# Picking one of the films with (001) faces that contain sulfur by its work function

The question was which of 11 films with (001) faces that contain sulfur had a work function of 5.08 eV, within 0.10 eV. I calculated the work function for one candidate at a time with PBE in VASP 6.6.1.

Values of mean nearest-neighbour distance for all candidates were available from earlier calculations, as follows:

| candidate | crystal structure | film | mean nearest-neighbour distance (Å) |
|---|---|---|---|
| GaW4S8(001) | F-43m | 14.7 Å | 2.338 |
| NdS(001) | rock salt | 5.8 Å | 2.855 |
| PdSbS(001) | P2_13 | 9.4 Å | 2.490 |
| KNiS2(001) | C2/c | 10.2 Å | 2.378 |
| EuS(001) | rock salt | 11.7 Å | 2.881 |
| NiS2(001) | Pnma | 8.3 Å | 2.173 |
| CuS(001) | Cmcm | 21.9 Å | 2.210 |
| NbPS(001) | Immm | 6.0 Å | 2.451 |
| ReTeS(001) | F-43m | 5.1 Å | 2.469 |
| Ni2AsPS2(001) | P2_1 | 11.3 Å | 2.245 |
| Sr3La3S2I10(001) | – | 9 Å, S at the surface | 3.106 |

In earlier results for films with (001) faces that contain sulfur, the work function was mostly smaller when the mean nearest-neighbour distance was larger, which I used to pick the next candidate. The first candidate was ReTeS(001), and its work function came out as 4.74 eV. That was too low, so I took a crystal with a smaller mean nearest-neighbour distance next: KNiS2(001), with a mean nearest-neighbour distance of 2.378 Å. It gave 4.83 eV. Since the value was too low, I went for GaW4S8(001), with a smaller mean nearest-neighbour distance of 2.338 Å. It came out at 4.63 eV. The step to GaW4S8(001) led away from the target, against expectation, so the mean nearest-neighbour distance did not tell the whole story. The search continued. Since the value was too low, I went for CuS(001), with a smaller mean nearest-neighbour distance of 2.210 Å. It came out at 3.73 eV. The step to CuS(001) led away from the target, against expectation, so the mean nearest-neighbour distance did not tell the whole story. The search continued. Since the value was too low, I went for NiS2(001), with a smaller mean nearest-neighbour distance of 2.173 Å. It came out at 5.08 eV. That was within the tolerance of the target, so this crystal was the one I was looking for.